This entry determines, by PBEsol calculations in VASP, the pressure at which VMoN2 (P4/mmm) attains a density of 7.91 g/cm³ within 0.01 g/cm³. For this question I am restricted to runs at 0, 3, 6 and 9 GPa.

The run at 0 GPa comes first and gives 7.85 g/cm³.
So far the result is too low. It is known that pressure raises the density. This points me to 6 GPa, and that run gives 7.98 g/cm³.
Drawing a straight line through the two latest results, I expect the target at roughly 2.8 GPa. The nearest setting I can use is 3 GPa. It gives 7.91 g/cm³.
The result falls inside the tolerance, and I stop the search at this point.